## Setting biaxial strain in its plane to reach a given maximum zone-centre phonon frequency without LO shift in Hf2TiSe3S3 (single layer)

Target: maximum zone-centre phonon frequency without LO shift of Hf2TiSe3S3 (single layer) at 318.78 cm⁻¹ ± 1.00 cm⁻¹. Variable: biaxial strain in its plane. Method PET-OMat-S+D3(BJ), program UPET 0.3.1. Runs are available only at 0, +1, +2 and +3 %.

Start at 0 %. Result: 326.58 cm⁻¹.

Result of the first run is above the target. That run already sat at the limit of the range, so the search can only move one way. +1 % gives 318.67 cm⁻¹. That meets the tolerance. No further runs needed.